Finding a crystal with a target density among crystals of space group P3m1

Among 15 crystals of space group P3m1, find one with a density of 5.5 g/cm³ (tolerance 0.3 g/cm³). Calculations: MACE-MPA-0 in MACE 0.3.16, one candidate per run. The mean atomic mass is already known for each candidate:

| candidate | mean atomic mass (u) |
|---|---|
| Ga3As2P | 65.00 |
| AlGaInN3 | 42.26 |
| TaMo7N8 | 60.29 |
| PdPtBiSb | 158.06 |
| AlCoRh | 62.94 |
| Al7Co4Cu3 | 43.95 |
| SiGe2Pb3 | 132.49 |
| HfSi7C8 | 29.45 |
| MgZn2SnO4 | 42.22 |
| RuMo | 98.51 |
| In3CoCu | 93.39 |
| Cd6TeSe3S2 | 91.92 |
| Si3Ge4Sn | 61.69 |
| Zn4TeS3 | 60.66 |
| GaIn2SbN4 | 59.64 |

The choice uses a trend from earlier results for crystals of space group P3m1: where the mean atomic mass is higher, the density is mostly higher too.

1. SiGe2Pb3 goes first and gives a density of 7.0 g/cm³.
2. Too high. A lower mean atomic mass should help, so RuMo (98.51 u) comes next and yields 11.0 g/cm³.
3. That went against the rule of thumb: RuMo is further from the target, so more than the mean atomic mass matters. Since the value is too high, the next candidate is HfSi7C8, whose mean atomic mass is lower (29.45 u). Result: 4.3 g/cm³.
4. By a linear estimate the target needs a mean atomic mass of about 41.82 u. I ran MgZn2SnO4 (42.22 u), the nearest remaining, and got 5.1 g/cm³.
5. A linear estimate from the last two points gives a mean atomic mass of about 48.61 u. Al7Co4Cu3 (43.95 u) is nearest and gives 5.6 g/cm³.

This crystal fits, so the search stops.